# Exercise: the band gap of MoSeS (P-3m1) as a function of the number of layers

Problem: at which number of layers does the band gap of MoSeS (P-3m1) reach 0.63 eV, within 0.02 eV? We answer this with LDA calculations in SIESTA 5.4.2. Before these calculations, all structures were relaxed with a different method, PBE+D3(BJ). Calculations are available only at the following settings: 1, 2, 3 and 4 layers.

At 3 layers, the first result is 0.67 eV. This is too high. With one point we cannot tell which way to go, so a second run is made at 4 layers. It gives 0.63 eV. Here the result meets the target within the tolerance, and the search is complete after two runs.